# Finding the biaxial strain in the (0001) plane that gives Hf2TiN3 (P-3m1) a target mean nearest-neighbour distance

At which biaxial strain in the (0001) plane does the mean nearest-neighbour distance of Hf2TiN3 (P-3m1) come to 2.2314 Å, within 0.0020 Å? Calculations with PET-OMAD-S in UPET answer the question. A run is possible at 0, +1.5, +3 and +4.5 %, and at no setting in between or beyond.

At 0 %, the first calculation yields 2.1908 Å.

The current value is too low, and stretching a crystal usually moves its atoms apart. The search therefore continues with +3 %, where it finds 2.2177 Å.

The last two runs, joined by a straight line, point to about +4.5 %. The closest available setting, +4.5 %, gives 2.2302 Å.

This value falls within the tolerance of the target, so the search ends here after three runs.